Here the minimum direct gap of Sr2HfSnO6 (Fm-3m) should come out at 4.151 eV, within 0.020 eV. The unknown is the pressure. We search for it with PBE runs in VASP. We can only run the calculations at 0, 2, 4 and 6 GPa.

A first calculation at 0 GPa gives 3.765 eV.

The first setting was the outermost one available. Its value was too low. So the remaining choices all lie on one side. We try 4 GPa next and obtain 4.029 eV.

A linear estimate from the last two points puts the target near 5.8 GPa. We run at 6 GPa, the closest setting on offer, and get 4.153 eV.

This is within the tolerance, so the search ends.